We look for the pressure at which ZnBeGe2N4 (I-4) has a mean nearest-neighbour distance of 1.827 Å. A result within 0.001 Å of this counts as a match. All runs use r2SCAN in the unnamed plane-wave code. Only the following settings are open to us for calculations: 0, 1.5, 3 and 4.5 GPa. Any answer must come from one of these.

To start, we run the calculation at 0 GPa. It gives 1.842 Å. Let us use what we know from physics. The current value is too high, and pressure usually brings the atoms closer together. That points us toward 3 GPa, and the calculation gives 1.831 Å. If we draw a straight line through the last two results, it meets the target at roughly 4.1 GPa. We take the closest available setting, 4.5 GPa, and get 1.826 Å. That result lies within the tolerance, and we can stop here. The search took three runs.